The aim is to find, among 8 crystals of space group R3m, a crystal whose isotopically pure lattice thermal conductivity at 300 K is 7 W/(m K) to within 1 W/(m K). Candidates are calculated one after another using r2SCAN in the unnamed code.

For all candidates, the mean atomic mass is available in advance, as follows.

```
candidate    mean atomic mass (u)
Ga4SbAs2P                      73
Cd5Se4S                        91
AlGa2In2Sb5                   100
AlGa2In2P5                     55
Si3Ge4Pb                       73
AlGa2In2As5                    77
AlGa4As2P3                     55
Al2Ga3Sb5                      87
```

In earlier results for crystals of space group R3m, the mean atomic mass and the isotopically pure lattice thermal conductivity at 300 K mostly move in opposite directions, so that a higher mean atomic mass tends to accompany a lower isotopically pure lattice thermal conductivity at 300 K. This informs the choice of candidate.

The first candidate is AlGa2In2P5, with an isotopically pure lattice thermal conductivity at 300 K of 33 W/(m K). The value lies above the target. Moving to a higher mean atomic mass, the next choice is Cd5Se4S (mean atomic mass: 91 u), with the result 7 W/(m K). This is the crystal that was sought, and the search ends here.